## Share of Cd replaced by Hg and the mean nearest-neighbour distance of YCd (CsCl type)

At which share of Cd replaced by Hg does the mean nearest-neighbour distance of YCd (CsCl type) reach 3.179 Å, within 0.001 Å? We answer this with PBEsol calculations in VASP. Runs are restricted to 0, 25, 50, 75 and 100 %, and no other settings can be requested.

The search begins at 0 %, with a result of 3.194 Å. 50 % is tried next and gives 3.183 Å. It was the only direction left, because the first run used an extreme setting and its value was too high. A straight line through the two latest runs hits the target near 68 %, so the next run is at 75 %. It gives 3.179 Å. The result lies within the tolerance, and the search ends after three runs.